The aim is to find the share of Pb replaced by Hg at which PbTe (rock salt) has a volume per atom of 27.2 Å³, to within 0.3 Å³. Calculations use PBEsol in VASP 6.6.1. The choice of setting is limited to 0, 25, 50, 75 and 100 %.

First run: 0 %, giving 33.4 Å³.

The starting setting was at the edge of the range, and its value is too high. So the search can only move one way. Next is 25 %, with a result of 31.9 Å³.

We go further in the same direction, to 50 %. The result is 30.4 Å³.

The last step went the right way but not far enough. The next run is at 75 %. It gives 28.7 Å³.

A linear estimate from the last two runs puts the target near 97 %. We run at 100 %, the closest setting, and get 27.1 Å³.

This value is within the tolerance of the target. The search took five runs in total.

Table of all runs, in the order carried out:

| share replaced (%) | volume per atom (Å³) |
|---|---|
| 0 | 33.4 |
| 25 | 31.9 |
| 50 | 30.4 |
| 75 | 28.7 |
| 100 | 27.1 |